## A target band gap among crystals of space group C2/m that contain oxygen

This search goes through 14 crystals of space group C2/m that contain oxygen for a band gap of 0.9 eV, within 0.1 eV. rev-vdW-DF2 calculations in VASP treat one candidate at a time.

Known values of the formation energy, from earlier calculations:

| candidate | formation energy (eV/atom) |
|---|---|
| V2NiO6 | -2.11 |
| Ge2OF2 | -1.85 |
| Cu2OF2 | -1.19 |
| Mn2CN2O2 | -0.77 |
| MnH4Cl2O2 | -1.10 |
| Sn2OF2 | -2.01 |
| Ba2Cu2O3 | -1.84 |
| MgGeO2 | -1.90 |
| Mn2As2CO2 | -0.28 |
| MnGeO2 | -1.18 |
| ZnGeO2 | -1.22 |
| ZrHfMo4O16 | -2.54 |
| Sb2AsO2 | -0.84 |
| Pb2OF2 | -1.93 |

In earlier results for crystals of space group C2/m that contain oxygen, formation energy and band gap mostly move in opposite directions. A candidate with a higher formation energy is therefore expected to have a smaller band gap.

The search starts with ZrHfMo4O16, which gives 3.0 eV.

Too high. Next comes Cu2OF2, with a higher formation energy of -1.19 eV/atom. Result: 0.0 eV.

By a straight line through the two latest results, the target lies near a formation energy of -1.59 eV/atom. Ba2Cu2O3, at -1.84 eV/atom, is nearest and gives 1.8 eV.

Above the target. ZnGeO2 has a higher formation energy, -1.22 eV/atom, and gives 0.9 eV.

That matches 0.9 eV within the tolerance. The search stops after four runs.